Among 11 crystals of space group Amm2, we seek one with a band gap of 1.07 eV within 0.07 eV. The band gap is calculated for one candidate at a time with PW91 in ABINIT. The crystal structures were relaxed beforehand with PBE. The candidates and their known mean atomic mass are listed as follows.

\begin{tabular}{lr}
\hline
candidate & mean atomic mass (u) \\
\hline
GeC7 & 19.6 \\
SrZrO3 & 45.4 \\
SiC7 & 14.0 \\
Ta2NbCN2 & 82.5 \\
HfWSi4 & 79.1 \\
Ta3CN2 & 97.1 \\
Nb3CN2 & 53.1 \\
Al3GaSb3P & 68.4 \\
Al3GaAs3P & 50.8 \\
Al3GaSbAs2P & 56.7 \\
TiWSi4 & 57.3 \\
\hline
\end{tabular}

For crystals of space group Amm2, prior data suggest that the mean atomic mass and the band gap move in opposite directions: a higher mean atomic mass mostly coincides with a smaller band gap. This relation is used to guide the search. We begin with Ta2NbCN2, for which the band gap comes out as 0.00 eV. With the result too low, TiWSi4 is selected for its lower mean atomic mass (57.3 u). Its calculated value is 0.00 eV. The value lies below the target. The next candidate, GeC7, has a lower mean atomic mass of 19.6 u and gives 1.07 eV. This crystal is therefore the one sought, and the search ends after three runs.